Among 11 hafnium-doped crystals that contain carbon, the task is to find a crystal whose substitution energy is 0.31 eV to within 0.02 eV. The substitution energy is calculated with PBEsol, in VASP, candidate by candidate.

The distance to the site's neighbours of each candidate, from earlier calculations, is listed below.

```
candidate	crystal structure	defect	mean distance to neighbours (Å)
ZrTiCN	R3m	Hf-doped, cell of 28 atoms	2.2467
Ti3AlC	Pm-3m	Hf-doped, cell of 40 atoms	2.1559
Ti3CN2	P-3m1	Hf-doped, cell of 24 atoms	2.1862
TaNbC	P3m1	Hf-doped, cell of 27 atoms	2.2402
ZrWCO	R3m	Hf-doped, cell of 28 atoms	2.1974
Ti2PbC	P6_3/mmc	Hf-doped, cell of 32 atoms	2.2160
TiTaC2	P4/mmm	Hf-doped, cell of 32 atoms	2.2409
TaNbC2	P4/mmm	Hf-doped, cell of 32 atoms	2.2400
Zr2CS	P6_3/mmc	Hf-doped, cell of 32 atoms	2.2774
Zr2CN	P4/mmm	Hf-doped, cell of 32 atoms	2.2808
ZrTa2C3	P-3m1	Hf-doped, cell of 24 atoms	2.2919
```

In hafnium-doped crystals that contain carbon, as earlier results show, a lower substitution energy mostly accompanies a larger distance to the site's neighbours. The search uses this as a guide.

The search starts with Hf-doped ZrWCO, which gives -0.09 eV. Below target. Next is Hf-doped Ti3AlC, whose distance to the site's neighbours is smaller, at 2.1559 Å. It returns 0.36 eV. That is too high. The next candidate has a larger distance to the site's neighbours: Hf-doped Ti3CN2 (2.1862 Å), which gives 0.22 eV. Search closed without a match. On the results so far and the rule guiding the search, the wanted crystal should have a distance to the site's neighbours between 2.1559 Å and 2.1862 Å, but none of the untried candidates falls within that range. The nearest result was that of Hf-doped Ti3AlC, at 0.36 eV.